Here, rigid-ion Morse calculations in LAMMPS 22 Jul 2025 locate the strain along [111] under uniaxial stress that gives SrTiO3 (cubic perovskite) a transverse strain of 0.26 % to within 0.05 %. Runs are possible at -2.4, -1.2, +1.2 and +2.4 % only.

At -2.4 %, the first calculation gives 0.52 %. So far the result is too high, and a crystal that is stretched in one direction usually shrinks across it. The next run therefore uses -1.2 % and yields 0.25 %. This meets the target of 0.26 % within the tolerance, so no further run follows.